Using MACE at the MACE-MPA-0 level, we calculate the maximum zone-centre phonon frequency without LO shift of 10 crystals of space group P6/mmm that contain boron one at a time until a value of 721 cm⁻¹, within 10 cm⁻¹, is found.

The volume per atom of each candidate, known from earlier calculations, is listed below.

| candidate | volume per atom (Å³) |
|---|---|
| VB2 | 7.8 |
| TaMn2B6 | 8.1 |
| TaB2 | 9.2 |
| YB2 | 11.9 |
| HfB2 | 10.0 |
| NbB2 | 9.5 |
| CrB2 | 7.5 |
| LaNi3B2 | 12.0 |
| MnB2 | 7.1 |
| ScB2 | 10.0 |

In the case of crystals of space group P6/mmm that contain boron, earlier work shows that a larger volume per atom is largely associated with a lower maximum zone-centre phonon frequency without LO shift, and the search is steered accordingly. The first candidate, TaB2, gives a maximum zone-centre phonon frequency without LO shift of 740 cm⁻¹. The result is above the target, so HfB2, with a larger volume per atom of 10.0 Å³, is calculated next and gives 720 cm⁻¹. This crystal therefore meets the criterion of 721 cm⁻¹, and the search concludes after two runs.